Selecting a candidate by substitution energy from point defects in crystals that contain chlorine

Question: which of 12 point defects in crystals that contain chlorine has a substitution energy of 3.27 eV, within 0.06 eV? The substitution energy is calculated for one candidate at a time with PET-OMat-S+D3(BJ) in UPET 0.3.1.

From earlier calculations, the change in volume per atom of each candidate is:

```json
[
  {"candidate": "CsICl2", "crystal structure": "R-3m", "defect": "Se-doped, cell of 32 atoms", "change in volume (%)": -1.0},
  {"candidate": "Ti2BrN2Cl", "crystal structure": "Pmm2", "defect": "S-doped, cell of 24 atoms", "change in volume (%)": -0.8},
  {"candidate": "KCl", "crystal structure": "rock salt", "defect": "S-doped, cell of 32 atoms", "change in volume (%)": 1.2},
  {"candidate": "RbK2Cl3", "crystal structure": "I4/mmm", "defect": "S-doped, cell of 30 atoms", "change in volume (%)": 0.7},
  {"candidate": "Ba2Zr6BCl17", "crystal structure": "I4/m", "defect": "S-doped, cell of 26 atoms", "change in volume (%)": -0.5},
  {"candidate": "CdCl2", "crystal structure": "P-4m2", "defect": "Cu-doped, cell of 24 atoms", "change in volume (%)": -3.5},
  {"candidate": "HfCl4", "crystal structure": "P2/c", "defect": "Se-doped, cell of 30 atoms", "change in volume (%)": 0.6},
  {"candidate": "HfTiCl8", "crystal structure": "P2", "defect": "V-doped, cell of 40 atoms", "change in volume (%)": -0.3},
  {"candidate": "MgCl2", "crystal structure": "P4_2/mnm", "defect": "S-doped, −1% biaxial strain in the (001) plane, cell of 24 atoms", "change in volume (%)": 0.4},
  {"candidate": "Na2HCl", "crystal structure": "R-3m", "defect": "Se-doped, −0.8% biaxial strain in the (0001) plane, cell of 28 atoms", "change in volume (%)": -0.1},
  {"candidate": "BeCl2", "crystal structure": "Ibam", "defect": "Se-doped, cell of 30 atoms", "change in volume (%)": 1.0},
  {"candidate": "Cs2YAgCl6", "crystal structure": "Fm-3m", "defect": "S-doped, cell of 30 atoms", "change in volume (%)": -0.2}
]
```

Within point defects in crystals that contain chlorine, the change in volume per atom and the substitution energy have tended to rise together: those with a larger change in volume per atom mostly have a higher substitution energy. This informs the choice.

First up is Se-doped BeCl2, at 3.04 eV. Too low. Moving to a larger change in volume per atom, the next candidate is S-doped KCl (1.2 %), which gives 3.30 eV. The crystal meets the requirement, so no further candidates are checked. Total: two runs.